At what thickness of a film with (010) faces does the electron affinity of Mg2ZnHgSe4 (Cm) reach 4.25 eV, to within 0.02 eV? We answer this with calculations using PBEsol in Quantum ESPRESSO. Calculations can only be run at the following settings: 4.2, 6.3, 8.4 and 10.5 Å.

We start at 4.2 Å, which gives 3.73 eV. At the extreme setting the value is too low. With no setting further out to try, the search has to continue on the opposite side, and 8.4 Å is the next candidate. Its result is 4.20 eV. The last step went in the right direction but not far enough, so the next run is at 10.5 Å. It gives 4.24 eV. That is within the tolerance, so the search finishes after three runs.